The lattice parameter a of InSe (R3m) depends on the pressure. Which pressure gives 3.991 Å, within 0.006 Å? PBE+D3(BJ) calculations in VASP 6.6.1 are used to find out. Runs are available only at 0, 1.5, 3 and 4.5 GPa.

At 0 GPa, the first run gives 4.038 Å. So far the value is too high. The search moves to 1.5 GPa because pressure usually shortens the lattice parameters. Result: 3.991 Å. That is close enough to 3.991 Å. Search done after two runs.